## A survey of crystals that contain potassium for a chosen transverse speed of sound

Out of 13 crystals that contain potassium, we look for a crystal whose transverse speed of sound comes to 1.9 km/s, allowing 0.1 km/s. Its transverse speed of sound is computed candidate by candidate with PBEsol in Quantum ESPRESSO 7.5.

Each candidate's volume per atom is available from earlier calculations, and the table that follows sets these values side by side.

```
candidate                 volume per atom (Å³)
K3IO (Pm-3m)                              29.1
KLaHf2O6 (P4/mmm)                         13.6
Rb2KAuO (P4/mmm)                          31.0
KMgF3 (cubic perovskite)                  12.7
KLiF2 (P4/mmm)                            14.8
KTlCl2 (P-3m1)                            30.9
K2ICl (P4/mmm)                            37.2
RbKMg2F6 (Fm-3m)                          13.0
K2CdH4 (I4/mmm)                           15.9
KMnSb (P4/nmm)                            27.3
KNbO3 (R3m)                               12.8
K2AlF5 (P4/mmm)                           16.2
KClF4 (I4/mcm)                            16.8
```

Since earlier results for crystals that contain potassium show that a larger volume per atom mostly goes with a lower transverse speed of sound, the volume per atom of each candidate serves as a guide in choosing which one to try. Taking K2CdH4 first, we obtain 2.4 km/s. That result is too high, so a crystal with a larger volume per atom comes next: KClF4, whose volume per atom is 16.8 Å³. It gives 1.8 km/s. With that, the search is over, since this crystal matches the target within the tolerance after two runs.